**Setting the volume per atom to match a wanted pressure for Ge (fcc)**

Goal of this workflow: a pressure of -2.7 GPa (within 0.1 GPa) for Ge (fcc), reached by adjusting the volume per atom. Each run is a PBE calculation in VASP 6.6.1. The settings available for a run are 9.687, 16.021, 16.855, 17.481, 17.995, 18.777, 19.543, 19.561, 20.395, 20.696, 21.125 and 21.907 Å³, and nothing in between.

The first run, at 21.907 Å³, gives -5.5 GPa. The result so far is too low. Since a smaller volume means a higher pressure, the next run moves to 20.395 Å³, which gives -2.4 GPa. With the target bracketed by 20.395 Å³ and 21.907 Å³, we pick 21.125 Å³ from the range between them and obtain -4.0 GPa. The results at 20.395 Å³ and 21.125 Å³ lie on either side of the target. A run at 20.696 Å³, between them, gives -2.9 GPa. Between 20.395 Å³ and 20.696 Å³, two adjacent settings, the result crosses -2.7 GPa, but neither lands within the tolerance. The nearest result is -2.9 GPa, from 20.696 Å³. Interpolating linearly between them gives an estimate of about 20.576 Å³.